Searching films with (11-20) faces for a wanted surface energy

The question is which of 12 films with (11-20) faces has a surface energy of 1.560 J/m², within 0.060 J/m². It is answered by calculating the surface energy of the candidates one by one, with PBEsol in VASP 6.6.1. The table below gives the mean nearest-neighbour distance for each candidate, as obtained in earlier calculations.

```
candidate,crystal structure,film,mean nearest-neighbour distance (Å)
Ga2AsP(11-20),R3m,3.9 Å,2.3219
BeO(11-20),wurtzite,10.8 Å,1.6017
MgSnN2(11-20),P3m1,6.8 Å,2.0101
Cd2HgTeS2(11-20),P3m1,8.6 Å,2.5305
B2PN(11-20),R3m,4.4 Å,1.6099
AlGaInN3(11-20),P3m1,7.6 Å,2.0385
LiAg2BrCl2(11-20),P3m1,7.7 Å,2.4354
LuMg(11-20),WC type,8.2 Å,3.2170
AlGa4As3P2(11-20),R3m,7.9 Å,2.3768
Ni2PtSi4(11-20),R-3m,5.5 Å,2.2827
ZrWN2(11-20),P-6m2,7.3 Å,2.0795
AlBN2(11-20),R3m,4.3 Å,1.5738
```

Among films with (11-20) faces, a larger mean nearest-neighbour distance has mostly been found together with a lower surface energy in earlier results. The search is guided by this rule. First, LiAg2BrCl2(11-20) is calculated, and a value of 0.118 J/m² is found. The result lies below the target. For this reason AlBN2(11-20) is taken next, as its mean nearest-neighbour distance is smaller (1.5738 Å). A value of 1.813 J/m² is obtained. If a straight line is drawn through the last two results, the target is expected at a mean nearest-neighbour distance of about 1.7024 Å. The closest candidate left is B2PN(11-20) (1.6099 Å), for which 1.118 J/m² is obtained. This result is too low, so a crystal with a smaller mean nearest-neighbour distance is chosen next: BeO(11-20), whose mean nearest-neighbour distance is 1.6017 Å. It gives 1.585 J/m². This crystal is therefore the one that was looked for, and the search is complete.